## Finding a target estimated Vickers hardness among crystals of space group I-4m2

I looked among 13 crystals of space group I-4m2 for an estimated Vickers hardness of 5.99 GPa, within 0.20 GPa. The estimated Vickers hardness was calculated for one candidate after another, with PET-MAD-S 1.6 in UPET. The table below lists the bulk modulus of each candidate, taken from earlier calculations.

\begin{tabular}{lr}
\hline
candidate & bulk modulus (GPa) \\
\hline
Al2BAs2P & 85.5 \\
AlB2N3 & 297.3 \\
Al3SbAs2 & 61.3 \\
Si5Sn & 76.9 \\
GaIn2As2N & 77.2 \\
Al2GaSb2As & 55.5 \\
AlIn2SbAs2 & 56.4 \\
Ga2InP3 & 73.8 \\
Ge4C & 98.2 \\
Ga3SbAs2 & 58.2 \\
Al2GaAs2P & 69.5 \\
Al2InAs2P & 66.8 \\
Al2GaAsP2 & 74.4 \\
\hline
\end{tabular}

Among crystals of space group I-4m2, earlier results show that those with a higher bulk modulus mostly have a higher estimated Vickers hardness. I used this to guide the choice. My first calculation was for Al3SbAs2. The result is 5.29 GPa. The result lies below the target, so the next candidate was Al2GaAs2P, with a higher bulk modulus of 69.5 GPa. Its result is 6.34 GPa. That is too high, so I turned next to a crystal with a lower bulk modulus: Al2InAs2P, whose bulk modulus is 66.8 GPa. It gives 5.62 GPa. I made three runs in total and did not find the crystal I was looking for. By the rule behind the search and the values obtained, its bulk modulus should lie between 66.8 GPa and 69.5 GPa. None of the candidates left untried falls in that window. The nearest value came from Al2GaAs2P, with 6.34 GPa.